Calculations with PBEsol, performed in Quantum ESPRESSO for one candidate at a time, are used to find which of 12 point defects in crystals that contain carbon has a change in volume per atom of 0.59 % to within 0.10 %. The candidates and their distance to the site's neighbours, as known from earlier calculations, are given in the table below.

| candidate | crystal structure | defect | mean distance to neighbours (Å) |
|---|---|---|---|
| Hf5CN4 | Immm | 25% Cl | 2.956 |
| Si4SnC5 | P3m1 | B-doped, cell of 30 atoms | 1.772 |
| Zr2Hf2CN3 | R-3m | W-doped, cell of 32 atoms | 2.251 |
| MoC | WC type | 12.5% Mn | 2.117 |
| Ti2Ta2NbC5 | R3m | 25% W | 2.177 |
| Ta2NbC3 | I4/mmm | B-doped, cell of 30 atoms | 2.234 |
| Zr4HfC2N3 | R3m | F-doped, cell of 30 atoms | 2.470 |
| Zr3NbC4 | R-3m | N-doped, cell of 32 atoms | 2.318 |
| Ti4CN3 | Pm-3m | F-doped, cell of 32 atoms | 2.274 |
| Hf5C2N3 | C2/m | 20% W | 2.240 |
| W2Si3C5 | P3m1 | 20% N | 2.026 |
| CoCO3 | R-3c | 12.5% B | 1.383 |

Since earlier results for point defects in crystals that contain carbon show a larger change in volume per atom mostly where the distance to the site's neighbours is larger, the candidates are chosen with this in view. Starting with B-doped Si4SnC5, one obtains a change in volume per atom of -2.32 %. This is too low, so a crystal with a larger distance to the site's neighbours is taken next. The choice is W2Si3C5 with 20% N, with a distance to the site's neighbours of 2.026 Å, and it gives -2.09 %. As the result falls short of the target, the next candidate should have a larger distance to the site's neighbours. MoC with 12.5% Mn, at 2.117 Å, is chosen and yields -2.67 %. Against the expected tendency, MoC with 12.5% Mn gives a value further from the target. This shows that the distance to the site's neighbours alone does not determine the outcome, and the search proceeds. Since the result is too low, the search moves to a larger distance to the site's neighbours. The candidate W-doped Zr2Hf2CN3, whose distance to the site's neighbours is 2.251 Å, gives -1.14 %. Drawing a straight line through the two most recent results, one expects the target at a distance to the site's neighbours of roughly 2.403 Å. Among those left, F-doped Zr4HfC2N3 (2.470 Å) is nearest, and its result is 0.54 %. It is thus the crystal that was sought, and the search ends here.